SiGe9 (R3m): adjusting biaxial strain in the (10-10) plane to reach a set density

The density of SiGe9 (R3m) should come to 5.19 g/cm³, within 0.02 g/cm³. The biaxial strain in the (10-10) plane that achieves this is sought with Tersoff in LAMMPS 22 Jul 2025. At -1.5, 0, +1.5 and +3 % a run is possible, and at no other setting.

The first run, at +1.5 %, gives 4.95 g/cm³. The value so far is too low. Since stretching a crystal usually lowers its density, the next setting is -1.5 %. It gives 5.18 g/cm³. This lies within the tolerance. Done in two runs.